Target: a minimum direct gap of 1.728 eV for H4C9N2O (C2/m), tolerance 0.008 eV. Variable: pressure. Calculations: r2SCAN in the unnamed code. The geometries used here come from an earlier relaxation with HSE06+D3. The set of permitted settings is 0, 0.5, 1, 1.5 and 2 GPa. Runs outside this set are not possible.

A first calculation at 0 GPa returns 1.795 eV. The extreme setting used first gave a value above the target, so the search continues on one side only, with 0.5 GPa. The result is 1.751 eV. Correct direction, insufficient step. Next: 1.5 GPa. Result: 1.676 eV. From a straight line through the two latest results, the target falls at roughly 0.81 GPa. The closest available setting is 1 GPa. It yields 1.710 eV. The results for the adjacent settings 0.5 GPa and 1 GPa enclose 1.728 eV, yet each lies outside the tolerance. The closest result belongs to 1 GPa and amounts to 1.710 eV. Joining the two results by a straight line gives an estimate of about 0.78 GPa for the target.